Among 9 crystals of 5 elements, one with a band gap of 1.56 eV (tolerance 0.20 eV) is sought. Candidates are calculated one by one using LDA in GPAW. All structures were first relaxed with PBEsol and then used as input. Values of mean atomic mass, available for all candidates, are given in the following table.

| candidate | structure | mean atomic mass (u) |
|---|---|---|
| BaSrFe4P3Br3 | Amm2 | 65.08 |
| Rb2BaMgP2O8 | P-3m1 | 37.32 |
| ZrHfSiGeO8 | I-4 | 41.54 |
| ZnCdCu4Ge2Te8 | C2 | 99.88 |
| ZrTiSnPbO6 | Imm2 | 56.10 |
| TiZnCdSnO6 | R3 | 44.04 |
| Sr4Zr2HfTiO12 | P4/m | 47.56 |
| HfSiGeSnO8 | Pm | 43.83 |
| Ca2Si2AsP2Cl3 | Cm | 37.95 |

Guiding rule, from earlier results for crystals of 5 elements: the mean atomic mass and the band gap mostly move in opposite directions, so a higher mean atomic mass points to a smaller band gap. HfSiGeSnO8 is calculated first and gives 1.91 eV. Since the result is above target, Sr4Zr2HfTiO12 is chosen for its higher mean atomic mass of 47.56 u. It gives 2.75 eV. Contrary to the guiding rule, Sr4Zr2HfTiO12 is further from the target. Other factors besides mean atomic mass are involved, and the search goes on. Since the result is above target, ZrTiSnPbO6 is chosen for its higher mean atomic mass of 56.10 u. It gives 1.57 eV. The value agrees with 1.56 eV within tolerance, which identifies this crystal as the one being searched for.